We sought the biaxial strain in the (0001) plane at which the isotopically pure lattice thermal conductivity at 300 K of GaBPN (P3m1) reaches 131.2 W/(m K), within 2.0 W/(m K), using PET-OMat-S calculations in UPET 0.3.1. Runs can be carried out only at -3.6, -2.4, -1.2 and 0 %, with no intermediate settings.

Starting at 0 %, we obtain 110.7 W/(m K). With the first run placed at one end of the range of settings and its result too low, all remaining candidates lie on a single side. Among them, -1.2 % comes next, and it gives 132.4 W/(m K). This agrees with the target of 131.2 W/(m K) within the tolerance, and the search therefore ends here.